# Crystals of three elements: identification of a crystal with a target Young's modulus

To identify a crystal with a Young's modulus of 41 GPa (tolerance 10 GPa) among 12 crystals of three elements, candidates were calculated sequentially with PET-OMat-S in UPET. Values of mean nearest-neighbour distance for each candidate, from earlier calculations, are listed below.

```
candidate  structure  mean nearest-neighbour distance (Å)
Mn2FeNi       P4/mmm                                2.477
BeCuS2         P-4m2                                2.146
CoPdB2         I-4m2                                1.989
Al4InN5         Immm                                2.032
Zr2NiPt       P4/mmm                                2.824
NiRu3Si8       Pm-3m                                2.398
InCo2Cu         P3m1                                2.540
AlCu12Sn3      P-6m2                                2.603
Y2ScN3          Immm                                2.355
Al2AuPd      Heusler                                2.715
Co6NiRh           Pm                                2.480
NiCuRu          I4mm                                2.532
```

The selection uses a trend from earlier results for crystals of three elements: where the mean nearest-neighbour distance is larger, the Young's modulus is mostly lower. Starting with Co6NiRh, the result is 237 GPa. Above target. Next is Zr2NiPt, with a larger mean nearest-neighbour distance (2.824 Å). Result: 43 GPa. This crystal is the one sought, and the search ends.